This search runs through 13 crystals of space group Cm, one calculation at a time, until one has a band gap of 1.70 eV, within 0.05 eV. All calculations use PBE0@PBE in GPAW. The atomic positions and cell shapes come from an earlier relaxation with PBE+D3(BJ), a different method from the one used for the values themselves.

The mean atomic mass needs no new calculation, since it is known for every candidate. Here it is.

| candidate | mean atomic mass (u) |
|---|---|
| In2Sb2Te3S3 | 95 |
| Hf2Se3S | 104 |
| Ga3TeSe2 | 82 |
| GaIn3Te2Se2 | 103 |
| W4Se5S3 | 102 |
| MgSn3O4 | 56 |
| WMoO4 | 57 |
| GaInSe2 | 86 |
| Hf4Se3S5 | 93 |
| AlB7P2N6 | 16 |
| WMoSe4 | 99 |
| CdBrCl | 76 |
| Ga3Se2S | 67 |

The choice of candidates is guided by what earlier results show for crystals of space group Cm: a higher mean atomic mass usually comes with a smaller band gap.

1. We start with Ga3TeSe2. Its band gap is 1.81 eV.
2. The result is above the target. Turning to a crystal with a higher mean atomic mass, we pick GaInSe2 (86 u) and get 1.71 eV.

The value now falls within the accepted range around the target, so this is the crystal the search was after.